Which of 9 crystals that contain aluminium has an estimated Vickers hardness of 15.28 GPa, to within 0.07 GPa? We calculate the estimated Vickers hardness with SevenNet-0+D3(BJ) in SevenNet, one candidate at a time.

For each candidate, the table lists the formation energy from earlier calculations.

```
candidate            formation energy (eV/atom)
Al2In4AsPN4 (Cm)                        -0.1864
AlIn6Sb7 (R3)                           -0.0425
AlIn2PN2 (Cm)                           -0.2259
AlGaInP3 (Cm)                           -0.3884
AlIn4P5 (R3m)                           -0.2362
AlN (wurtzite)                          -1.5450
Al2SbAs (Pmm2)                          -0.2532
Al3SbAs2 (P3m1)                         -0.2952
AlGa2InSbAs3 (P3m1)                     -0.2197
```

A useful guide comes from earlier results for crystals that contain aluminium. Those with a higher formation energy mostly have a lower estimated Vickers hardness, so we pick candidates with this in mind.

We begin with AlIn4P5, for which the calculation gives 4.15 GPa. We fall short of the target, so the next candidate is AlN, with a lower formation energy of -1.5450 eV/atom. Its result is 15.31 GPa. The search is finished, since this crystal comes close enough to 15.28 GPa. It took two runs.